**Searching films that contain antimony for a chosen ionisation energy**

Here are 11 films that contain antimony. We want one whose ionisation energy comes to 5.42 eV, within 0.02 eV. Candidates are calculated one after another with HSE06 in VASP 6.6.1. Before these calculations, the structures had already been relaxed with PBEsol.

Earlier calculations already give the band gap of each candidate. The table below lists them.

\begin{tabular}{lrrr}
\hline
candidate & crystal structure & film & band gap (eV) \\
\hline
Ga5Sb3AsN(100) & – & 8 Å, N at the surface & 1.38 \\
Ga3SbAsP(11-20) & P3m1 & 8.1 Å & 1.48 \\
Al5Sb3As2(100) & I-4m2 & 4.2 Å & 1.98 \\
AlSb(110) & zinc blende & 15.2 Å & 1.14 \\
AlGaSbAs(11-20) & R3m & 8.4 Å & 1.44 \\
In2SbAs(11-20) & R3m & 4.5 Å & 1.95 \\
AlGa2Sb3(100) & Imm2 & 8.7 Å & 1.26 \\
CdSb(001) & Pbca & 8.5 Å & 1.17 \\
Na3Sb(0001) & P6\_3/mmc & 18.9 Å & 1.12 \\
B2SbAs(11-20) & R3m & 7.1 Å & 1.05 \\
BeSnSb2(110) & – & 11 Å, Sb at the surface & 0.31 \\
\hline
\end{tabular}

Earlier results for films that contain antimony show a pattern. Those with a larger band gap mostly have a higher ionisation energy. That helps steer the search.

The first candidate is BeSnSb2(110). Its ionisation energy comes out at 4.83 eV. The result falls short. We turn to a crystal with a larger band gap: B2SbAs(11-20), at 1.05 eV. Its result is 5.41 eV. The result falls within the tolerance. This is the crystal the search set out to find.